Among 11 crystals of space group P3m1, the task is to identify a crystal whose mean nearest-neighbour distance equals 2.549 Å within 0.010 Å. Each candidate in turn is calculated with PBE+D3(BJ) in VASP. The mean atomic mass of every candidate is already known and is listed in the following table.

| candidate | mean atomic mass (u) |
|---|---|
| TiSn4Se2S8 | 62.48 |
| ScAuSeS | 88.24 |
| ScTaTe2O2 | 85.52 |
| CdZnS2 | 60.48 |
| TaWTe2Se2 | 129.66 |
| MgBe3O4 | 14.42 |
| Ta2W2SeS7 | 86.08 |
| NbSn3Se4S4 | 74.43 |
| BiSb2Se3 | 114.90 |
| Ga6In2Te3Se5 | 89.10 |
| VReSeS3 | 68.72 |

The choice was guided by a trend seen in earlier results for crystals of space group P3m1, namely that a higher mean atomic mass mostly comes with a larger mean nearest-neighbour distance.

As a starting point, VReSeS3 is calculated, giving a mean nearest-neighbour distance of 2.382 Å. With the result too low, Ta2W2SeS7 is chosen next for its higher mean atomic mass of 86.08 u. It gives 2.447 Å. The last two results define a straight line that reaches the target at a mean atomic mass of about 113.32 u. Of the candidates not yet calculated, BiSb2Se3 (114.90 u) is closest, and its result is 2.881 Å. A straight line through the last two results puts the target at a mean atomic mass of about 92.85 u. Of the remaining candidates, Ga6In2Te3Se5 comes nearest, with 89.10 u, and it gives 2.549 Å. This crystal therefore meets the target of 2.549 Å, and no further candidates need to be examined.